The aim is to find the pressure at which MgAg (CsCl type) reaches a lattice parameter a of 3.1970 Å, to within 0.0040 Å. We use PBEsol+D3(BJ) calculations, run in GPAW. The settings we can compute are limited to 0, 2, 4, 6 and 8 GPa.

We start at 8 GPa, which gives 3.1397 Å. So far the result is too low. We know that pressure usually shortens the lattice parameters, and that points the search toward 4 GPa. The run with 4 GPa gave 3.1772 Å.

A linear estimate based on the last two runs gives about 1.9 GPa. The closest available choice is 2 GPa, which yields 3.1984 Å. That is inside the tolerance for a target of 3.1970 Å, so we stop after three runs.